Searching among crystals of three elements for a given minimum direct gap

Which of 10 crystals of three elements has a minimum direct gap of 4.915 eV, within 0.200 eV? To find out, the minimum direct gap is calculated with PBE in GPAW for one candidate at a time. Relaxation of the crystal structures had been carried out with LDA before the present calculations.

The following table gives the mean atomic mass, known already, for all candidates.

```
candidate,mean atomic mass (u)
Li6CdCl8 (Fm-3m),29.18
CsPb2Br5 (I4/mcm),118.35
TaGaO4 (P3_121),52.44
MgSiO3 (R-3),20.08
TiGeO4 (Cmmm),30.75
MgZnO2 (P-4m2),30.42
Ga6As5P (P3m1),68.66
Li2PCl5 (I4/m),27.76
Cd2TeSe (P3m1),107.85
Si2GeO6 (C222),24.98
```

Previous results for crystals of three elements indicate that a higher mean atomic mass mostly comes with a smaller minimum direct gap. Candidates are chosen with this in mind.

We begin with Ga6As5P, which gives 0.911 eV. Being too low, the value points to a lower mean atomic mass. Accordingly, MgSiO3 (20.08 u) is calculated next, giving 6.643 eV. The linear estimate from the last two results is a mean atomic mass of about 34.73 u. Closest to this among those left is TiGeO4 at 30.75 u, giving 1.351 eV. A linear estimate from the two latest results places the target near a mean atomic mass of 23.56 u. Among the remaining candidates, Si2GeO6 (24.98 u) is closest, and its result is 4.893 eV. Thus Si2GeO6 is the crystal sought, with a value of 4.893 eV, found after four runs.